The task is to find the thickness of a film with (100) faces at which SrClF (P4/nmm) has an ionisation energy of 7.74 eV, within 0.06 eV. For this, calculations are made with PBE in the unnamed plane-wave code. The choice of settings is limited, since a run can be set up only at 4.2, 6.2, 8.3 and 10.4 Å.

First, the calculation is run at 10.4 Å, giving 6.59 eV. The first run was made at an end of the range, and the value obtained was too low. Only the settings on one side therefore remain, so 6.2 Å is tried next. It gives 6.99 eV.

Moving in the same direction as before, the next run is made at 4.2 Å. This is done because the last step went the right way but not far enough. It gives 7.75 eV. The required accuracy has been reached, and the search is finished with three runs.